Target: a band gap of 1.19 eV for SiGe3 (R3m), with a tolerance of 0.03 eV. We vary the thickness of a hydrogen-capped film with (11-20) faces and calculate each case with PBEsol in SIESTA. The crystal structures were relaxed beforehand with PBE, a different method from the one used here. Only 6, 8, 10 and 12 Å are possible settings for a run here.

The first run, at 10 Å, gives 0.91 eV. The value falls short, but one run gives no direction. At 8 Å we get 1.18 eV. The result matches 1.19 eV within the tolerance, which ends the search after two runs.